PBE calculations in Quantum ESPRESSO 7.5 are used to find the biaxial strain in the (100) plane that gives Al2In2Sb3As (Pmm2) a minimum direct gap of 0.453 eV. A result within 0.002 eV counts as a match. Before these calculations, each structure had been relaxed with PBEsol. Runs are available only at -1.6, -0.8, 0 and +0.8 %.

The search starts at 0 %. The result there is 0.360 eV. The value lies below the target. A second point is needed. At -0.8 %, the result is 0.454 eV. This is within the tolerance of the target. The search ends. Interpolation between the runs puts an exact value of 0.453 eV at about -0.791 %.